# Which biaxial strain in the (10-10) plane brings the volume per atom of ZnHgSe2 (P3m1) to a set value

For ZnHgSe2 (P3m1), the volume per atom is to be brought to 25.59 Å³, within 0.04 Å³, by choosing the biaxial strain in the (10-10) plane. Calculations with r2SCAN in GPAW at different settings settle the question. Here the available settings are -1.6, -0.8, 0, +0.8 and +1.6 %, and results exist for no others.

The search opens with a run at 0 %, which gives 25.96 Å³.

As the value we have is too high, we use the fact that stretching a crystal usually gives it more volume to decide where to go next. This points to -0.8 %, for which the calculation gives 25.77 Å³.

The linear estimate from the last two runs is about -1.56 %, so the next run is at the nearest available setting, -1.6 %. It gives 25.57 Å³.

This is within the tolerance, so the search ends here after three runs.